This search looked for a band gap of 3.82 eV, within 0.10 eV, among 15 crystals that contain zinc. The band gap was computed candidate by candidate with SCAN in VASP 6.6.1. Structure relaxation had been done earlier with PBEsol.

The candidates and their known mean atomic masses are listed below.

| candidate | mean atomic mass (u) |
|---|---|
| ZnPbSeS (P4/mmm) | 95.90 |
| ScZnAlO4 (R3m) | 28.76 |
| Mg4Zn3O7 (R-3m) | 28.95 |
| ZnCdGeSnO6 (R3) | 46.51 |
| HgZnTe2 (P-4m2) | 130.29 |
| V2ZnAl (P4/mmm) | 48.56 |
| ZnAgPS4 (I-4) | 47.49 |
| ZnCdTe2 (R3m) | 108.25 |
| Zn2TeSe (Pmn2_1) | 84.33 |
| CaLa2HfZn4 (R-3m) | 94.74 |
| Zn6AlGa2BN8 (P1) | 37.87 |
| ZnCdSe2 (R3m) | 83.93 |
| ZnCdGe2O6 (R3) | 41.90 |
| Zn5SeS4 (I-4m2) | 53.41 |
| ZnBe (R-3m) | 37.20 |

The search drew on earlier results for crystals that contain zinc, in which a higher mean atomic mass mostly coincided with a smaller band gap.

Candidate 1, HgZnTe2, gave a band gap of 0.20 eV. The result lay below the target. The next candidate, ZnCdGe2O6, had a lower mean atomic mass (41.90 u) and gave 2.49 eV. Below target, so the search moved to a lower mean atomic mass: ScZnAlO4 (28.76 u) gave 3.75 eV. It matched 3.82 eV within the tolerance, which identified it as the crystal looked for. The search took three runs.